To find which of 11 crystals of space group P3m1 that contain sulfur reaches a band gap of 0.41 eV (within 0.10 eV), I ran PBE in GPAW 26.7.0 on one candidate after another.

For each candidate, the formation energy is known from earlier calculations and is shown below.

| candidate | formation energy (eV/atom) |
|---|---|
| Mg6Te2SeS3 | −1.17 |
| Ca3Se2S | −1.99 |
| Zn2Cd2TeS3 | −0.59 |
| Mg3Se2S | −1.31 |
| Cd8TeSe3S4 | −0.60 |
| Mg6TeSe2S3 | −1.26 |
| Mg2BeSeS2 | −1.12 |
| Mg2Zn2TeS3 | −0.92 |
| SnPb2TeS2 | −0.44 |
| Zn2HgSeS2 | −0.55 |
| NaCoCuS2 | −0.48 |

Earlier results for crystals of space group P3m1 that contain sulfur suggest that the band gap is mostly smaller when the formation energy is higher. That guided my choice.

1. The first candidate is Mg3Se2S, and its band gap comes out as 2.61 eV.
2. Since the value is too high, the next choice is SnPb2TeS2, whose formation energy is higher at −0.44 eV/atom. The result is 0.25 eV.
3. Linearly, the last two results point to a formation energy of about −0.50 eV/atom. The nearest remaining crystal is NaCoCuS2 with −0.48 eV/atom. It comes out at 0.00 eV.
4. That result for NaCoCuS2 goes against the trend, so the formation energy alone doesn't decide it. I continued from this point. To bring the value up, Cd8TeSe3S4 is chosen for its lower formation energy (−0.60 eV/atom). Result: 0.48 eV.

This crystal is the one I was searching for.